### Selecting from crystals that contain lanthanum by density of states near the Fermi level

The aim is to find, among 13 crystals that contain lanthanum, one with a density of states near the Fermi level of 0.637 states/eV per atom, within 0.010 states/eV per atom. Candidates are calculated one after another with PBE in CP2K. Before these calculations, the structures had been relaxed with PBEsol.

The known mean atomic masses of the candidates are listed below.

| candidate | mean atomic mass (u) |
|---|---|
| La2HfNiO6 (P4/mmm) | 61.10 |
| LaZn5 (P6/mmm) | 77.63 |
| LaYTi2O6 (Fm-3m) | 41.95 |
| La2CoO4 (I4/mmm) | 57.25 |
| La2InNi2 (P4/mbm) | 102.01 |
| KLaZrBiO6 (F-43m) | 57.42 |
| LaB6 (Pm-3m) | 29.11 |
| KLaTiBiO6 (F-43m) | 53.08 |
| LaScCuO4 (I4mm) | 44.49 |
| La2TiVS6 (Fm-3m) | 56.90 |
| La2TiRuO6 (P4/mmm) | 52.28 |
| LaCrSbO (P4/nmm) | 82.17 |
| LaMnSi2 (Cmcm) | 62.50 |

For crystals that contain lanthanum, earlier results show that the density of states near the Fermi level is mostly higher where the mean atomic mass is higher. This helps in choosing which candidate to try.

The search starts with LaMnSi2, which gives 0.347 states/eV per atom. The result is below the target. A crystal with a higher mean atomic mass is next, La2InNi2 at 102.01 u, and it gives 0.640 states/eV per atom. This crystal meets the target, which ends the search after two runs.